# Share of Rb replaced by Cs and the volume per atom of RbF (rock salt)

At which share of Rb replaced by Cs does RbF (rock salt) reach a volume per atom of 23.42 Å³, to within 0.20 Å³? This is settled by PBEsol calculations run in the unnamed code. Only 0, 25, 50, 75 and 100 % are available as settings for the runs.

A first run is made at 75 % and gives 25.46 Å³. The value lies above the target. Since one run cannot tell which direction helps, a second is made at 25 %, with 23.31 Å³. Close enough to 23.42 Å³. Done after two runs. For the record, interpolating between the runs puts exactly 23.42 Å³ near 27.6 %.